The goal is a formation energy of -0.452 eV/atom, within 0.030 eV/atom. The candidates are 12 crystals that contain selenium. We calculate them one after the other with PBEsol, using VASP. For every candidate, the mean atomic mass is known in advance. Here it is.

| candidate | structure | mean atomic mass (u) |
|---|---|---|
| MgCd7Te2Se2S4 | Pm | 84.53 |
| Sn3SeS2 | P2/m | 83.20 |
| Mg4Se3S | P-43m | 45.77 |
| SiGeSn2Se8 | Pmmm | 80.83 |
| NaVSe2 | R-3m | 57.97 |
| Na2HgSnSe3S | Cm | 79.28 |
| Hg4Te2SeS | P3m1 | 146.07 |
| Zn5SeS4 | Imm2 | 53.41 |
| Hg2PbTe2Se | Imm2 | 157.09 |
| InPbSe2 | P4/mmm | 119.99 |
| Pb8Se5S3 | Pmmm | 134.29 |
| Cu3AsSe4 | Pc | 72.68 |

For crystals that contain selenium, earlier results show that a higher mean atomic mass mostly goes with a higher formation energy. We use this to pick the next candidate. Candidate 1 is Hg4Te2SeS. We get a formation energy of -0.132 eV/atom. The result is too high. Next comes a crystal with a lower mean atomic mass. We take InPbSe2 (119.99 u) and get -0.462 eV/atom. The search ends here, after two runs. This is the crystal we looked for.